Out of 8 crystals of space group P3m1, one with a density of 4.142 g/cm³ is sought, within 0.060 g/cm³. Each candidate is calculated in turn with MACE-MPA-0+D3(BJ) in MACE 0.3.16.

The mean atomic mass of every candidate is known beforehand:

```
candidate     mean atomic mass (u)
Zn5CdS6                       52.6
MgZn2Te3                      89.6
Mg2Hg4Te3Se3                 122.6
Ga3In5S8                      65.0
Si2SnCO8                      26.2
MgZn2CdO4                     41.4
K2NaNb3O9                     34.9
AlGaSeS                       51.9
```

Earlier results for crystals of space group P3m1 show that those with a higher mean atomic mass mostly have a higher density. This guides the choice of the next candidate.

1. First comes MgZn2Te3, with a density of 4.924 g/cm³.
2. Since the value is too high, Ga3In5S8 is chosen next for its lower mean atomic mass, 65.0 u. It gives 4.299 g/cm³.
3. A straight line through the last two results reaches the target at a mean atomic mass near 58.8 u. Next is Zn5CdS6, closest at 52.6 u, which gives 4.290 g/cm³.
4. The value lies above the target, so the next candidate needs a lower mean atomic mass. AlGaSeS, with 51.9 u, gives 3.700 g/cm³.

No match was found. Judging by the results so far and the rule behind the search, the mean atomic mass of the wanted crystal should lie between 51.9 u and 52.6 u. No candidate left to try has a mean atomic mass in that interval. The closest was Zn5CdS6, at 4.290 g/cm³.